K3W4O12 (Im-3m): matching a target mean nearest-neighbour distance by adjusting the strain along [001] under uniaxial stress

Using UPET with PET-MAD-S 1.6, we search for the strain along [001] under uniaxial stress at which K3W4O12 (Im-3m) has a mean nearest-neighbour distance of 2.0574 Å, to within 0.0010 Å. Runs can be done at -2, -1, 0, +1 and +2 %, but not at any setting in between or beyond.

A first calculation at 0 % yields 2.0727 Å. Physics helps here: stretching a crystal usually moves its atoms apart. As the current value is too high, we move to -1 %. The result is 2.0650 Å.

Drawing a straight line through the last two points puts the target near -2.0 %, so we run at -2 %, the closest setting available, and get 2.0571 Å. That falls close enough to 2.0574 Å, and the search is done.